For Be2GeSnAs4 (I-4), we need the biaxial strain in the (001) plane at which its minimum direct gap comes to 1.460 eV within 0.002 eV. We find it with RS-DDH runs in the unnamed plane-wave code. Structural relaxation was done separately, with HSE06. Runs can only be done at -1, 0, +1 and +2 %.

Starting at 0 %, the calculation yields 1.466 eV. That is too high, and one run does not show which way to go, so a second run follows at +2 %. It gives 1.359 eV.

The target lies between the results at 0 % and +2 %, so the next run is at +1 %. It gives 1.461 eV. The target of 1.460 eV is thus met within the tolerance after three runs.